A target shear modulus: choosing among crystals that contain carbon

We look for a shear modulus of 147.44 GPa, within 5.00 GPa, among 14 crystals that contain carbon, calculating one candidate at a time with PET-MAD-S 1.6 in UPET.

Each candidate's volume per atom is known from earlier calculations and is shown below.

| candidate | structure | volume per atom (Å³) |
|---|---|---|
| Ta2C | CdI2 type | 13.8 |
| Zr2VCN2 | P3m1 | 11.2 |
| SiPbC2 | P3m1 | 14.2 |
| TaNbC2 | Imm2 | 11.6 |
| MgGeCS | Pmm2 | 16.8 |
| K4GeCS6 | P-62m | 28.1 |
| Hf5TiC6 | C2/m | 12.1 |
| Mo2Si3C5 | Imm2 | 11.3 |
| Ca2Y2Sb2C | P-6m2 | 29.2 |
| Nb2VC3 | Immm | 10.6 |
| HfWSiC | R3m | 14.0 |
| Hf3TiAl2C2 | P-6m2 | 15.8 |
| TaMoC2 | P-6m2 | 11.0 |
| Ga2CS | R-3m | 13.1 |

For crystals that contain carbon, earlier results suggest that the shear modulus is mostly lower when the volume per atom is larger. We let this guide the search. We start with Nb2VC3. Its shear modulus comes out as 158.06 GPa. This lies above the target. A crystal with a larger volume per atom comes next, namely TaNbC2 (11.6 Å³), and the result is 89.74 GPa. This lies below the target. A crystal with a smaller volume per atom comes next, namely Zr2VCN2 (11.2 Å³), and the result is 148.47 GPa. That is close enough to the target of 147.44 GPa, so this crystal is the answer.